## On the choice of biaxial strain in the (0001) plane that gives LaAlH6 (R-3m) a desired band gap

We ask what biaxial strain in the (0001) plane brings the band gap of LaAlH6 (R-3m) to 3.817 eV, allowing a deviation of 0.006 eV. The answer is sought through calculations with G0W0@PBE in VASP 6.6.1. The crystal structures used here had been relaxed beforehand with PBEsol. The search is confined to the settings -0.5, 0, +0.5 and +1 %, since these are the only ones at which a run can be made.

Starting at 0 %, one obtains 3.780 eV. The value is below the target, and a single run leaves open which way to go. A further run is therefore made at -0.5 %, with the result 3.818 eV. With this value inside the tolerance, the search comes to an end.